# Search among aluminium vacancies in crystals that contain arsenic for a wanted defect formation energy

The aim is to identify, among 11 aluminium vacancies in crystals that contain arsenic, one with a defect formation energy of 3.54 eV (within 0.10 eV), calculating candidates one after another with PBEsol in VASP.

Earlier calculations provide the maximum shift of a host atom of each candidate, as given in the table below.

```json
[
  {"candidate": "AlInAs2", "crystal structure": "P-4m2", "defect": "Al vacancy, −2.4% biaxial strain in the (001) plane, cell of 31 atoms", "max. shift of a host atom (Å)": 0.370},
  {"candidate": "Al4SbAs3", "crystal structure": "P3m1", "defect": "Al vacancy (site 1 of 4), cell of 31 atoms", "max. shift of a host atom (Å)": 0.178},
  {"candidate": "AlGaIn2As4", "crystal structure": "R3m", "defect": "Al vacancy, cell of 31 atoms", "max. shift of a host atom (Å)": 0.701},
  {"candidate": "AlGa2As3", "crystal structure": "Imm2", "defect": "Al vacancy, cell of 29 atoms", "max. shift of a host atom (Å)": 0.314},
  {"candidate": "AlB2As2P", "crystal structure": "P3m1", "defect": "Al vacancy (site 2 of 2), cell of 47 atoms", "max. shift of a host atom (Å)": 0.410},
  {"candidate": "Al6GaAs6P", "crystal structure": "Cm", "defect": "Al vacancy (site 6 of 6), cell of 27 atoms", "max. shift of a host atom (Å)": 0.277},
  {"candidate": "Al5InAs6", "crystal structure": "P3m1", "defect": "Al vacancy (site 3 of 5), cell of 47 atoms", "max. shift of a host atom (Å)": 0.293},
  {"candidate": "Al4Sb3As", "crystal structure": "Cm", "defect": "Al vacancy (site 4 of 4), cell of 31 atoms", "max. shift of a host atom (Å)": 0.417},
  {"candidate": "Al2Ga6AsP7", "crystal structure": "P3m1", "defect": "Al vacancy (next to 4 P), cell of 47 atoms", "max. shift of a host atom (Å)": 0.238},
  {"candidate": "AlGaSbAs", "crystal structure": "Pm", "defect": "Al vacancy (site 2 of 4), cell of 31 atoms", "max. shift of a host atom (Å)": 0.376},
  {"candidate": "Al4AsP3", "crystal structure": "Cm", "defect": "Al vacancy (site 2 of 4), cell of 31 atoms", "max. shift of a host atom (Å)": 0.146}
]
```

The choice of candidates was guided by earlier results for aluminium vacancies in crystals that contain arsenic, in which those with a larger maximum shift of a host atom mostly show a lower defect formation energy.

To begin, the Al vacancy in AlGaSbAs is taken, giving a defect formation energy of 1.95 eV.

Below target. Next is the Al vacancy in Al2Ga6AsP7, chosen for its smaller maximum shift of a host atom (0.238 Å), with the result 4.79 eV.

A straight line through the last two results puts the target at a maximum shift of a host atom of about 0.299 Å. Of the remaining candidates, the Al vacancy in Al5InAs6 comes nearest (0.293 Å) and gives 3.80 eV.

Next, the Al vacancy in AlGa2As3 is chosen, since its maximum shift of a host atom of 0.314 Å lies nearest to 0.307 Å, where a straight line through the last two results meets the target. It gives 3.53 eV.

This matches 3.54 eV within the tolerance, and the search ends with this crystal.